At which share of Al replaced by Ru would the lattice parameter c of Al (I4/mmm) come to 3.9833 Å, within 0.0040 Å? This was determined by PBEsol calculations in the unnamed code. Only the settings 0, 1.56, 3.12 and 6.25 % were available for the runs.

The first run, at 0 %, gave 4.0416 Å.

A value that was too high came from the first run, which had used the setting at the end of the range. The search therefore continued with 3.12 % on the only side left, and this run gave 3.9839 Å. This met the tolerance, and no further runs were needed. In total, two runs were made.